For K2S (antifluorite), which strain along [111] under uniaxial stress brings the volume per atom to 33.019 Å³, give or take 0.020 Å³? We find out by running WC in GPAW 26.7.0. In this set of calculations, runs are possible at 0, +1, +2 and +3 % and nowhere in between.

At 0 %, the first result is 32.755 Å³.

The current value is too low. From physics, stretching a crystal usually gives it more volume, so the search moves on to +2 %. The result is 33.012 Å³.

This is within the tolerance, and no further runs are needed.